This search aimed to find, among 14 crystals that contain copper, one whose maximum zone-centre phonon frequency without LO shift came within 10.00 cm⁻¹ of 514.63 cm⁻¹. Each candidate was calculated in turn with PBEsol using the unnamed code.

For all candidates, the mean atomic mass had already been established. It is listed below.

```
candidate              mean atomic mass (u)
NiCu2Ag (P4/mmm)                         73
AlCuAu (half-Heusler)                    96
Al2Ni3Cu3 (P-4m2)                        53
Sc3CuO (Pm-3m)                           43
ScCu2N2Cl (P-6m2)                        39
Cu4Pt (Immm)                             90
Ni3CuSn2 (P6/mmm)                        80
Nb2CuRu (P4/mmm)                         88
InCuAg (half-Heusler)                    95
Cu6SiO8 (F-43m)                          36
Al2CuAg (Heusler)                        56
Al6Ni2CuPt (P3m1)                        54
Zn2CdCu (P4/mmm)                         77
CuAu2PS4 (I-4)                           77
```

Among crystals that contain copper, earlier results had shown that a higher mean atomic mass was mostly accompanied by a lower maximum zone-centre phonon frequency without LO shift. I used this to choose the next candidate.

The first candidate was Al2Ni3Cu3, whose maximum zone-centre phonon frequency without LO shift came out as 329.50 cm⁻¹.

This was too low, so a crystal with a lower mean atomic mass was tried next: Cu6SiO8, with a mean atomic mass of 36 u. It gave 819.54 cm⁻¹.

A straight line through the last two results placed the target at a mean atomic mass of about 47 u. Of the remaining candidates, Sc3CuO came nearest, with 43 u, and gave 516.16 cm⁻¹.

The search therefore ended with this crystal, which came within the tolerance of the target.